# Tuning the density of Ir5B4 (P6_3/mmc) through the biaxial strain in the (0001) plane

To find the biaxial strain in the (0001) plane at which Ir5B4 (P6_3/mmc) attains a density of 16.604 g/cm³, within 0.010 g/cm³, we performed a series of PET-OMAD-S calculations with UPET. Since runs are possible only at 0, +1, +2 and +3 %, the answer is restricted to these values.

An initial calculation at 0 % yields 16.890 g/cm³. It is known that stretching a crystal usually lowers its density. As the current result was too high, this pointed to +1 % as the next setting, and the run there gave 16.813 g/cm³. The straight line defined by the last two results crosses the target at approximately +3.7 %, so the next run was made at +3 %, the nearest available setting. It yields 16.604 g/cm³. The result is thus within the tolerance, and the search concluded after three runs in total.